The density of NbWS4 (P-6m2) was to be brought to 6.048 g/cm³, within 0.020 g/cm³, by choice of the biaxial strain in the (0001) plane. The runs used PBE+D3(BJ) in the unnamed plane-wave code. Only the settings 0, +1.5, +3 and +4.5 % were available for the runs.

The first run, at 0 %, gave 6.213 g/cm³. So far the value had been too high. It is known that stretching a crystal usually lowers its density. On that basis +1.5 % was chosen next, and it gave 6.046 g/cm³. This was close enough to 6.048 g/cm³, and the search was closed after two runs.